### Search for a given electron affinity among films with (11-20) faces

The aim is to identify, among 8 films with (11-20) faces, a crystal whose electron affinity is 2.70 eV within 0.05 eV. Calculations with PBE+D3 in SIESTA are performed on one candidate at a time.

Earlier calculations provide the band gap of each candidate, as listed in the following table.

```
candidate,crystal structure,film,band gap (eV)
MgZn3CdSe5(11-20),R3m,8.2 Å,2.14
NaBiS2(11-20),R-3m,6.0 Å,0.50
MgZnTe2(11-20),P3m1,4.4 Å,3.06
Cd2PI(11-20),R3m,6.5 Å,1.64
MgZnSe2(11-20),R3m,6.2 Å,2.43
ZnCdTeSe(11-20),R3m,4.3 Å,2.24
BaAg2S2(11-20),P-3m1,8.8 Å,1.28
GaAgBrN(11-20),R3m,6.7 Å,0.92
```

The choice of candidates rests on earlier findings for films with (11-20) faces, according to which their band gaps and electron affinities mostly vary in opposite directions. Starting with ZnCdTeSe(11-20), the calculated electron affinity amounts to 3.35 eV. Because this value is above the target, the next calculation concerns MgZnTe2(11-20), whose band gap is larger, at 3.06 eV. It returns 2.70 eV. This crystal is therefore the one sought, and the search concludes.